To find which of 8 films with (001) faces that contain oxygen reaches an electron affinity of 3.4 eV (within 0.1 eV), candidates were run one by one with HSE06 in VASP. Before these calculations, all structures were relaxed using PBEsol.

Known values of the band gap, from earlier calculations, are as follows.

```
candidate        crystal structure                     film  band gap (eV)
HfNb2O6(001)              P4_2/mnm                    4.5 Å            3.0
Ge3Sn3S4O8(001)                  –    8 Å, S at the surface            1.4
Ti3SeO5(001)                     –  14 Å, Se at the surface            2.6
HfO2(001)                     Pbca                   15.1 Å            4.8
Ti2SeO3(001)                     –   9 Å, Se at the surface            2.7
MgZnO2(001)                      –  11 Å, Zn at the surface            3.0
HfTiO4(001)                   C2/m                   12.9 Å            4.8
CO2(001)                  P4_12_12                    7.0 Å            7.5
```

Within films with (001) faces that contain oxygen, the band gap and the electron affinity have tended to move in opposite directions: those with a larger band gap mostly have a smaller electron affinity. This informs the choice. The first candidate is Ge3Sn3S4O8(001), and its electron affinity comes out as 5.6 eV. The value is above target. A larger band gap should help, so HfO2(001) (band gap 4.8 eV) was run next and gives 3.4 eV. The crystal meets the requirement, so no further candidates are checked. Total: two runs.